## Finding the biaxial strain in the (001) plane that gives MgCl2 (rutile) the wanted minimum direct gap

For MgCl2 (rutile), I'm looking for the biaxial strain in the (001) plane that gives a minimum direct gap of 5.99 eV ± 0.01 eV, using HSE06@PBE in GPAW. The crystal structures were relaxed with PBE beforehand. The settings we could run are -2, -1, 0, +1 and +2 %. Nothing in between was computed.

At 0 % the result is 5.95 eV. The value is below the target, but one run says nothing about the slope. A second run at -2 % gives 6.03 eV. The last two runs, joined by a straight line, hit the target at roughly -1.0 %. -1 % is the nearest setting I can use, and it gives 5.99 eV. Good enough. The search ends here, after three runs in total.